This page records a search for the biaxial strain in the (0001) plane that brings the density of AlInAsP (R3m) to 4.46 g/cm³ (tolerance 0.01 g/cm³), using GFN1-xTB in tblite. The only settings available for runs are -2, -1, 0, +1 and +2 %.

The first run, at +1 %, gives 4.31 g/cm³. The result so far is too low. Since stretching a crystal usually lowers its density, I moved to 0 %, which gives 4.36 g/cm³.

The linear estimate from the last two points is about -2.0 %. I ran the closest available setting, -2 %, and got 4.46 g/cm³. This lies within the tolerance, which ends the search after three runs.